Calculations with PBEsol in VASP 6.6.1 are used to determine the thickness of a film with (11-20) faces at which the minimum direct gap of MgCdSe2 (P3m1) equals 2.56 eV, within a tolerance of 0.03 eV. Runs are available at 4.3, 6.4, 8.5 and 10.7 Å and at no other settings.

We begin at 10.7 Å and obtain 1.86 eV. An extreme setting was tried first. Its result falls short of the target, which leaves settings on one side only. Next: 8.5 Å, with 2.03 eV. The value moved toward the target without reaching it. Continuing in the same direction, 6.4 Å gives 2.18 eV. The last step went in the right direction but not far enough, so the next run is made further on, at 4.3 Å. It gives 2.54 eV. This result lies within the tolerance of the target, and the search ends here.